The goal is a crystal with a density of 10.2 g/cm³, within 0.2 g/cm³, from among 10 crystals that contain copper. Each candidate is computed separately using PBEsol in VASP. For all candidates, the mean atomic mass is known in advance. The values are as follows.

\begin{tabular}{lrr}
\hline
candidate & structure & mean atomic mass (u) \\
\hline
Cu3AsP & P-6m2 & 59 \\
CuAg5Bi2 & Pm & 128 \\
Cu4Ag5 & I4/mmm & 88 \\
Cu3AuSb4 & P2/m & 109 \\
Zn3CuO4 & Cm & 40 \\
In5CuS8 & F-43m & 64 \\
Co4Ni5Cu3 & Pmm2 & 60 \\
AlGaCu6 & Pmm2 & 60 \\
Cu2AgAsS4 & I-4 & 55 \\
Al2CuB6 & C2/m & 20 \\
\hline
\end{tabular}

Previous results for crystals that contain copper relate the two properties. Those with a higher mean atomic mass mostly have a higher density, and this directs the choice. For the first candidate, Co4Ni5Cu3, the calculated density is 9.4 g/cm³. Since the value is too low, the search moves to a higher mean atomic mass. Cu4Ag5, with 88 u, gives 10.2 g/cm³. This crystal is the one sought, and the search ends.